### Searching among crystals of space group P2_1/m for a chosen band gap

Which of 8 crystals of space group P2_1/m comes to a band gap of 1.780 eV, within 0.100 eV, is found by calculating the candidates one after another with MS2 in VASP 6.6.1. The crystal structures used here had been relaxed beforehand with a different method, r2SCAN. Each candidate comes with a known mean atomic mass, as listed here.

```
candidate  mean atomic mass (u)
Si3C                       24.1
Ta4CN                     125.0
Na2ScPCO7                  20.5
SiGe3                      61.5
NaMoO3F                    31.0
Nb4CN                      66.3
Ge3C                       57.5
TaVO5                      44.6
```

In earlier results for crystals of space group P2_1/m, the mean atomic mass and the band gap have mostly moved in opposite directions, so that a higher mean atomic mass meant a smaller band gap. The search follows this trend.

1. The calculation for Na2ScPCO7, the first candidate, gives 5.020 eV.
2. The last result lies above the target, which calls for a higher mean atomic mass. The candidate Nb4CN, at 66.3 u, yields 0.000 eV.
3. Joining the last two results with a straight line points to a mean atomic mass near 50.1 u. The closest remaining candidate is TaVO5, at 44.6 u, which yields 1.798 eV.

The value now falls within the accepted range around the target, so this is the crystal the search was after.